Biaxial strain in the (10-10) plane as a handle on the volume per atom of BaAlSiH (P3m1)

At which biaxial strain in the (10-10) plane does the volume per atom of BaAlSiH (P3m1) reach 21.079 Å³, to within 0.050 Å³? We answer this with PBE calculations in Quantum ESPRESSO. We can run the calculations at 0, +1, +2 and +3 %, and at no other settings.

Our first run is at +2 %. It yields 21.735 Å³.

Because stretching a crystal usually gives it more volume, a value that is too high calls for +1 % next. This run gives 21.415 Å³.

A straight line through the last two runs reaches the target at about 0.0 %. The nearest available setting is 0 %, which gives 21.097 Å³.

The result lies within the tolerance, and the search is done after three runs.